Finding the share of In replaced by Ga that sets the lattice parameter a of In (I4/mmm)

Worked exercise: using r2SCAN in the unnamed plane-wave code, determine the share of In replaced by Ga for which the lattice parameter a of In (I4/mmm) equals 2.890 Å to within 0.020 Å. Runs are available at 0, 37.5, 50, 87.5 and 100 % only, so the answer must be sought among these settings.

The opening run is made at 50 %, and it returns 3.037 Å. We are above the target, but with only one point we cannot say which way to move. A run at 0 % gives 3.214 Å. Drawing a straight line through the two most recent results, we expect the target near 92 %. We therefore run at 87.5 %, the closest setting to hand, and obtain 2.888 Å. We are within the tolerance, so the search is complete.